Matching a wanted maximum zone-centre phonon frequency without LO shift within crystals that contain tellurium

Among 17 crystals that contain tellurium, one with a maximum zone-centre phonon frequency without LO shift of 143.9 cm⁻¹, within 7.0 cm⁻¹, is sought. Calculations use PET-MAD-S 1.6 in UPET, for one candidate at a time.

Earlier calculations give the mean nearest-neighbour distance of each candidate. The table lists these values.

| candidate | mean nearest-neighbour distance (Å) |
|---|---|
| Cd6Te5Se (Cm) | 2.7663 |
| GeSn4Te3S2 (I4mm) | 2.8458 |
| In2TeS (Pmn2_1) | 2.6284 |
| Mg3Hg3Te4Se2 (P3m1) | 2.7325 |
| LiInTe2 (I4/mcm) | 2.9823 |
| Na2Bi2TeS3 (Cm) | 2.8628 |
| ZnSn2Pb3Te6 (P4mm) | 3.0516 |
| Ni3Sn2Te2 (R-3m) | 2.5863 |
| Pd2Te2SeS (Pm) | 2.5571 |
| GeBiTe2 (P2/m) | 3.1243 |
| GaIn3Te2Se2 (C2) | 2.7098 |
| Ge2TeSe (P4/mmm) | 2.9072 |
| Sn3TeS2 (P-3m1) | 2.9684 |
| MgZn5Pb2Te8 (P3m1) | 2.7243 |
| In5Te3S2 (I4/mmm) | 2.8706 |
| Zn5SnTeSe5 (P3m1) | 2.4961 |
| Cd6Te2SeS3 (P3m1) | 2.6088 |

The choice follows a trend seen in earlier results for crystals that contain tellurium. Those with a larger mean nearest-neighbour distance mostly have a lower maximum zone-centre phonon frequency without LO shift. First comes Pd2Te2SeS. Its result is 245.6 cm⁻¹. The value exceeds the target. A larger mean nearest-neighbour distance is called for. Na2Bi2TeS3 has 2.8628 Å and gives 234.4 cm⁻¹. This is too high. So a crystal with a larger mean nearest-neighbour distance is next: GeBiTe2, with a mean nearest-neighbour distance of 3.1243 Å. It gives 111.7 cm⁻¹. A linear estimate from the last two results points to a mean nearest-neighbour distance near 3.0557 Å. The closest remaining candidate is ZnSn2Pb3Te6 (3.0516 Å). Its result is 146.8 cm⁻¹. This is the crystal that was looked for. The search took four runs.